Which biaxial strain in the (010) plane gives AlIn3N4 (Cm) a minimum direct gap of 0.92 eV, within 0.01 eV? Runs with r2SCAN in VASP 6.6.1 settle it. Calculations can be done at -2.25, -1.5, -0.75 and 0 % and at no other setting.

Starting at -2.25 % gives 0.95 eV. Starting at the extreme setting left a value that is too high. Every remaining setting lies on one side. The next run uses -0.75 % and gives 0.83 eV. Since the target falls between -2.25 % and -0.75 %, a run at -1.5 % follows. It gives 0.92 eV. This is within the tolerance of the target, so the search ends.